Among 14 crystals of space group R3m, we look for one with a mean nearest-neighbour distance of 2.04 Å, within 0.03 Å. We calculate candidates one by one with SevenNet-l3i5+D3(BJ) in SevenNet.

We already know the mean atomic mass of every candidate, as the table shows.

<table>
<tr><th>candidate</th><th>mean atomic mass (u)</th></tr>
<tr><td>Ga2SeS</td><td>62.62</td></tr>
<tr><td>ZnSnO3</td><td>46.42</td></tr>
<tr><td>In2SeS</td><td>85.17</td></tr>
<tr><td>WSeS</td><td>98.29</td></tr>
<tr><td>Mo4Se7S</td><td>80.72</td></tr>
<tr><td>Ga3In4As7</td><td>85.21</td></tr>
<tr><td>Ga5AsP4</td><td>54.74</td></tr>
<tr><td>Al2SeS</td><td>41.25</td></tr>
<tr><td>Al2AsP</td><td>39.96</td></tr>
<tr><td>BiSbS3</td><td>85.38</td></tr>
<tr><td>As2Te2Se</td><td>96.80</td></tr>
<tr><td>CuHClF</td><td>29.75</td></tr>
<tr><td>KNbO3</td><td>36.00</td></tr>
<tr><td>Zn3Cd2Se5</td><td>81.58</td></tr>
</table>

The choice follows a trend seen in earlier results for crystals of space group R3m. Those with a higher mean atomic mass mostly have a larger mean nearest-neighbour distance. For Mo4Se7S, our first candidate, the mean nearest-neighbour distance is 2.49 Å. That is too high, so we turn to a crystal with a lower mean atomic mass: ZnSnO3, with 46.42 u. It gives 2.05 Å. That value matches the target, 2.04 Å, and the search ends after two runs.